### Adjusting pressure to obtain a given density for Si2GeO6 (C222)

I want to find the pressure at which Si2GeO6 (C222) has a density of 2.78 g/cm³, within 0.04 g/cm³. For this, I run rigid-ion Morse calculations in LAMMPS. I can run the calculations only at the following settings: 0, 5, 10 and 20 GPa.

I start at 10 GPa. The result is 2.99 g/cm³.
So far the value is too high. It is known that pressure raises the density. I therefore choose 5 GPa as the next setting and obtain 2.89 g/cm³.
A straight line through the last two runs reaches the target at about −0.5 GPa. The nearest available setting is 0 GPa, which gives 2.79 g/cm³.
With this the target is met, and I close the search after three runs.